Effective hole mass screening of crystals that contain zinc against a target value

Which of 8 crystals that contain zinc has an effective hole mass of 0.54 mₑ, within 0.01 mₑ? To answer this, candidates are calculated one after another using GLLB-SC in GPAW 26.7.0. Prior to these calculations, all structures had been relaxed using PBEsol. The minimum direct gap of each candidate is known from earlier calculations and is listed below.

| candidate | structure | minimum direct gap (eV) |
|---|---|---|
| MgZn5Te2S4 | P3m1 | 0.92 |
| MgZn2S3 | I-4m2 | 4.33 |
| Zn3CdSeS3 | Pm | 2.89 |
| LiZnPO4 | I-4 | 8.19 |
| Zn3CdO4 | P-43m | 1.67 |
| ZnCd3Te4 | P3m1 | 1.44 |
| MgZnSe2 | Cm | 3.31 |
| ZnHgS2 | P-4m2 | 1.47 |

In earlier work on crystals that contain zinc, those with a larger minimum direct gap were mostly found to have a larger effective hole mass. Candidates are picked with this in mind. The search starts with Zn3CdSeS3, which gives 0.46 mₑ. With the value below the target, a candidate with a larger minimum direct gap is needed, and MgZnSe2 (3.31 eV) gives 0.47 mₑ. Since the result is below the target, MgZn2S3 is chosen next for its larger minimum direct gap of 4.33 eV. Its result is 0.54 mₑ. That matches the target of 0.54 mₑ to within tolerance, so this crystal is the one sought, found after three runs.